# TiO2 (rutile): setting the width of the top valence band by pressure

Using the unnamed code with PBEsol, we look for the pressure at which the width of the top valence band of TiO2 (rutile) comes to 1.75 eV, to within 0.01 eV. Runs are possible only at -2, -1, 0, 0.9, 2.1, 4.5, 9, 15, 22.5 and 30 GPa.

First run: -1 GPa, giving 1.64 eV. One point cannot show which way raises the value, so a second run is made at 0.9 GPa: 1.66 eV. A straight line through the last two runs reaches the target at about 9.45 GPa. The nearest available setting, 9 GPa, gives 1.71 eV. Drawing a straight line through the last two points puts the target near 15.48 GPa, so 15 GPa comes next and gives 1.75 eV. This falls within the tolerance, so the search for 1.75 eV ends with four runs.